**Which of the crystals with the antifluorite structure has the wanted shear modulus**

Here is how I searched 12 crystals with the antifluorite structure for a shear modulus of 40 GPa, within 2 GPa. The runs used PBE in GPAW 26.7.0, one candidate at a time.

Earlier calculations give the formation energy for each candidate:

```
candidate,formation energy (eV/atom)
Al2Pd,-0.6045
Cu2S,-0.0507
Ga2Pt,-0.5851
Ti2Co,-0.0474
In2Pt,-0.4770
Ga2Au,-0.2639
Ti2Ni,0.0415
Hg2Sn,0.0638
Co2P,-0.5560
Cd2Pt,-0.2319
Al2Pt,-0.8618
Al2Cu,-0.1814
```

Among crystals with the antifluorite structure, a higher formation energy mostly goes with a lower shear modulus. That guides the choice here.

The first candidate was In2Pt. Its shear modulus came out at 28 GPa.

Too low. Next was Al2Pd, with a lower formation energy of -0.6045 eV/atom. The result was 33 GPa.

From the last two results, a linear estimate suggests a formation energy of about -0.7830 eV/atom. So I ran Al2Pt, whose formation energy of -0.8618 eV/atom is closest. That gave 39 GPa.

This one fits, so I stopped here.